I looked for a crystal with a maximum zone-centre phonon frequency without LO shift of 101.75 cm⁻¹, within 9.00 cm⁻¹, among 12 crystals of space group P4/mmm that contain selenium, working through them one at a time with SevenNet-0 in SevenNet 0.13.0.

For every candidate the mean atomic mass was already available, as the table below shows.

| candidate | mean atomic mass (u) |
|---|---|
| CdPbSe2 | 119.39 |
| CaCuSe2 | 65.39 |
| CdSnSe2 | 97.27 |
| SnPb3Te3Se | 150.26 |
| Sr6SeCN2 | 64.47 |
| In2TeSe | 109.05 |
| LuPb2AsSe6 | 113.81 |
| TiPbSeO2 | 73.21 |
| HfRuSe4 | 99.24 |
| LaTiSeO2 | 59.55 |
| CdGeSe2 | 85.75 |
| SrEuSe2 | 99.38 |

In earlier results for crystals of space group P4/mmm that contain selenium, the ones with a higher mean atomic mass mostly have a lower maximum zone-centre phonon frequency without LO shift, so I picked candidates with that in mind.

1. I started with Sr6SeCN2, whose maximum zone-centre phonon frequency without LO shift came out at 417.67 cm⁻¹.
2. That is too high, so next I took a crystal with a higher mean atomic mass: CdPbSe2, whose mean atomic mass is 119.39 u. It gave 103.00 cm⁻¹.

This time the result was 103.00 cm⁻¹ for CdPbSe2, close enough to 101.75 cm⁻¹, and two runs had been enough.